# The pressure at which Mg2ZnC3N6 (C2/m) reaches a given lattice parameter b

Using BEEF-vdW in VASP, we look for the pressure that gives Mg2ZnC3N6 (C2/m) a lattice parameter b of 9.386 Å, within 0.030 Å. We are restricted to the settings 0, 4, 8 and 16 GPa, since these are the only ones for which calculations can be run.

At 0 GPa, the starting point, the result is 9.920 Å.

The value so far is too high. Since pressure usually shortens the lattice parameters, the next setting lies on the side that corrects this, and it is 4 GPa. It gives 9.737 Å.

The last two runs, joined by a straight line, point to roughly 11.7 GPa. At 8 GPa, the nearest available setting, the result is 9.600 Å.

A linear estimate from the last two runs places the target near 14.2 GPa. We take the nearest available setting, 16 GPa, and obtain 9.376 Å.

With this result inside the tolerance, the search is complete. It took four runs.